Calculations with SCAN in GPAW were used to determine the biaxial strain in the (0001) plane for which GaBP2 (P3m1) reaches a volume per atom of 16.57 Å³, within 0.05 Å³. The available runs are restricted to 0, +1.2, +2.4 and +3.6 %, and intermediate settings were not computed.

The first run, at +1.2 %, gives 16.25 Å³. The value so far is too low, and since stretching a crystal usually gives it more volume, the next run moved to +2.4 %, which gave 16.58 Å³. That is close enough to the target, 16.57 Å³, and the search stops here after two runs. Between the runs, an interpolation places the exact value of 16.57 Å³ at roughly +2.36 %.